Looking among 15 crystals of space group P-4m2 for a band gap of 2.572 eV within 0.090 eV. Band gap is calculated for one candidate at a time, with PW91 in VASP. Each candidate already has a calculated volume per atom, listed below.

```
candidate   volume per atom (Å³)
HgCdSe2                     30.3
LaTaO4                      12.8
ZrGeO4                      11.0
ScAlN2                      12.6
ZrHfS4                      20.7
SiGeSn2                     29.1
CdHgS2                      26.6
SiSn2C                      22.0
TaSi3Ge4                    23.1
AlGa2InAs4                  25.0
ScTaO4                      10.8
Si2GeC                      15.3
GeSn2C                      22.7
ZrHfSe4                     24.1
ZrTiO4                      10.8
```

Among crystals of space group P-4m2, a larger volume per atom has mostly gone with a smaller band gap in earlier results. The choice follows this.

Beginning with SiSn2C, the result is 0.000 eV. The value lies below the target, and a candidate with a smaller volume per atom is taken: ScTaO4 (10.8 Å³), which gives 2.556 eV. That meets the target. The search ends with this crystal after two runs.